Target electron affinity 4.69 eV, tolerance 0.10 eV, among 9 films with (11-20) faces that contain phosphorus. Calculations one candidate at a time, LDA in GPAW 26.7.0. Earlier calculations give the following mean nearest-neighbour distance for the candidates.

```json
[
  {"candidate": "BaCuP(11-20)", "crystal structure": "P6_3/mmc", "film": "4.1 Å", "mean nearest-neighbour distance (Å)": 2.4657},
  {"candidate": "Ga2AsP(11-20)", "crystal structure": "R3m", "film": "5.9 Å", "mean nearest-neighbour distance (Å)": 2.3634},
  {"candidate": "Ba2PCl(11-20)", "crystal structure": "R-3m", "film": "4.6 Å", "mean nearest-neighbour distance (Å)": 2.9350},
  {"candidate": "Al2GaAsP2(11-20)", "crystal structure": "P3m1", "film": "7.8 Å", "mean nearest-neighbour distance (Å)": 2.3427},
  {"candidate": "GaP(11-20)", "crystal structure": "wurtzite", "film": "5.7 Å", "mean nearest-neighbour distance (Å)": 2.3272},
  {"candidate": "ZnCdPF(11-20)", "crystal structure": "P-6m2", "film": "8.1 Å", "mean nearest-neighbour distance (Å)": 2.2748},
  {"candidate": "BP(11-20)", "crystal structure": "wurtzite", "film": "4.7 Å", "mean nearest-neighbour distance (Å)": 1.8814},
  {"candidate": "AlInAsP(11-20)", "crystal structure": "R3m", "film": "4.0 Å", "mean nearest-neighbour distance (Å)": 2.3706},
  {"candidate": "Al2PN(11-20)", "crystal structure": "P3m1", "film": "5.2 Å", "mean nearest-neighbour distance (Å)": 1.9542}
]
```

For films with (11-20) faces that contain phosphorus, mean nearest-neighbour distance and electron affinity have mostly moved in opposite directions in earlier results: a larger mean nearest-neighbour distance, a smaller electron affinity. Candidates are picked accordingly.

First run on GaP(11-20): 4.87 eV. The result is too high. The next candidate is AlInAsP(11-20), with a larger mean nearest-neighbour distance of 2.3706 Å. It gives 3.94 eV. Being below the target, this result points to a crystal with a smaller mean nearest-neighbour distance. Al2GaAsP2(11-20), whose mean nearest-neighbour distance is 2.3427 Å, gives 4.52 eV. No crystal found. The results and the search rule place the mean nearest-neighbour distance of the wanted crystal between 2.3272 Å and 2.3427 Å. None of the remaining untried candidates lies in that interval. Nearest value: 4.52 eV, for Al2GaAsP2(11-20).